Which of 12 crystals of three elements has a volume per atom of 19.58 Å³, within 0.40 Å³? We calculate the volume per atom one candidate at a time with SevenNet-l3i5 in SevenNet.

Known values of mean atomic mass for all candidates are given below.

```
candidate  structure  mean atomic mass (u)
CdSn2S3        P-3m1                 74.33
Ta6SnSb         Pm-3                165.77
SiGe3O8          R-3                 31.16
TiMoGe2        P-6m2                 72.27
Ti2In3Au3       Amm2                128.89
TiFe2Sn      Heusler                 69.57
HfTiO4        I4_1/a                 48.39
Mn3Co4Ni        Amm2                 57.40
MoTeO6          P4cc                 39.94
NiPtSn2         Pnnm                122.80
MnCo2Si      Heusler                 50.22
Hf2SN2         P-3m1                 83.41
```

Earlier results show that crystals of three elements with a higher mean atomic mass mostly have a larger volume per atom. The selection follows this trend. First, SiGe3O8 is calculated: 8.60 Å³. The value is too low. Ti2In3Au3, with a higher mean atomic mass (128.89 u), gives 19.26 Å³. With this result, the crystal matching 19.58 Å³ is found.